The task here is to pick out, from 13 crystals of three elements, one with an effective hole mass of 0.70 mₑ to within 0.07 mₑ. The effective hole mass is calculated one crystal after another, using PBE in ABINIT 10.8.3. The geometries used here were relaxed with PBEsol first. Earlier calculations give the band gap of every candidate, listed below.

| candidate | structure | band gap (eV) |
|---|---|---|
| GaAl3N4 | P-43m | 3.45 |
| InBN2 | P3m1 | 0.87 |
| HfGeO4 | Cmmm | 1.70 |
| Al4AsP3 | P-43m | 1.29 |
| ScGaN2 | R-3m | 1.46 |
| CsInCl4 | P4_2/nmc | 3.83 |
| LiNbO3 | R3c | 3.52 |
| PbTiO3 | P4mm | 1.76 |
| GaBP2 | P-4m2 | 0.35 |
| Na3ClO | Pm-3m | 2.15 |
| ScInN2 | R-3m | 1.92 |
| ZnHgS2 | P-4m2 | 0.59 |
| ZnCd5S6 | R3 | 1.30 |

Earlier results for crystals of three elements show that those with a larger band gap mostly have a larger effective hole mass as well. That guides which candidate to try.

First candidate: ZnCd5S6. Its effective hole mass comes out at 0.36 mₑ. The result is below the target, so the next candidate should have a larger band gap. HfGeO4 has 1.70 eV and comes out at 1.72 mₑ. A linear estimate from the two most recent results suggests a band gap of approximately 1.40 eV. The nearest remaining candidate is ScGaN2, with 1.46 eV, which yields 0.66 mₑ. So this crystal is the one, and no further candidates need checking.